Calculations with r2SCAN, done in VASP, are used to find the thickness of a film with (110) faces at which the ionisation energy of InAs (zinc blende) comes to 5.15 eV, within a tolerance of 0.01 eV. For reference, the available settings are 4.3, 8.6, 12.9 and 17.2 Å, and no others.

At 4.3 Å, the first calculation yields 5.33 eV.

A value above the target at the outermost setting leaves settings on one side only. The next, 8.6 Å, yields 5.15 eV.

This lies within the tolerance, so the search ends after two runs.